Choosing the biaxial strain in the (001) plane for a desired volume per atom in Si3Ge4Sn (Pmm2)

The aim of this search is to find the biaxial strain in the (001) plane at which the volume per atom of Si3Ge4Sn (Pmm2) reaches 23.37 Å³, within 0.04 Å³. The question is answered with PET-OMat-S calculations in UPET. It should be kept in mind that the runs are restricted to the settings -1, 0, +1 and +2 %.

The search begins at 0 %, where the result is 23.67 Å³.

So far the value is too high. Since stretching a crystal usually gives it more volume, the next setting should lie on the side that corrects this, and -1 % was chosen. It gave 23.39 Å³. This is close enough to the target to end the search, which took two runs in total.